The aim is to identify which of 12 crystals that contain nickel has a mean nearest-neighbour distance of 1.868 Å, to within 0.020 Å. The mean nearest-neighbour distance is calculated with LDA in VASP 6.6.1, one candidate at a time.

The mean atomic mass of each candidate is already known and is listed in the following table.

| candidate | mean atomic mass (u) |
|---|---|
| NiPdSiGe (Pmn2_1) | 66.46 |
| NiPt7Si6Ge2 (Pm) | 108.63 |
| Sr2NiWO6 (I4/m) | 51.38 |
| ZrHfCo2Ni2Si4 (C2/m) | 61.73 |
| Ni8W (I4/mmm) | 72.60 |
| ScNiSb (half-Heusler) | 75.14 |
| Zr6NiTe2 (P-62m) | 95.69 |
| ZrNiGe2 (P4/nmm) | 73.79 |
| Co2NiSi2 (P3m1) | 46.55 |
| Ni2Si (P6_3/mmc) | 48.49 |
| Mn2Fe4CoNi (R3m) | 56.36 |
| Li2FeNi3O8 (R-3m) | 26.70 |

For crystals that contain nickel, previous results suggest that the mean atomic mass and the mean nearest-neighbour distance tend to rise together: those with a higher mean atomic mass mostly have a larger mean nearest-neighbour distance. This serves as a guide in the present search.

Starting with Ni8W, the calculated mean nearest-neighbour distance is 2.446 Å. Since the result exceeds the target, the next candidate is chosen with a lower mean atomic mass. This is Li2FeNi3O8, with a mean atomic mass of 26.70 u, and its calculation yields 1.873 Å. With this result, the crystal sought has been found, the target of 1.868 Å having been met after two runs.